I look for the biaxial strain in the (0001) plane at which the maximum atomic spin moment of TaFeP2I2 (P-6m2) comes to 1.24 μB, within 0.01 μB, using PBE+D3(BJ) in GPAW. My calculations cover -1.6, -0.8, 0, +0.8 and +1.6 % and nothing else.

The first run, at 0 %, gives 1.27 μB. This is above the target, and one run does not show which way to move. A second run at +1.6 % gives 1.48 μB. The last step went the wrong way, so I go to -0.8 % instead, which gives 1.24 μB. This result is within the tolerance, which ends the search after three runs.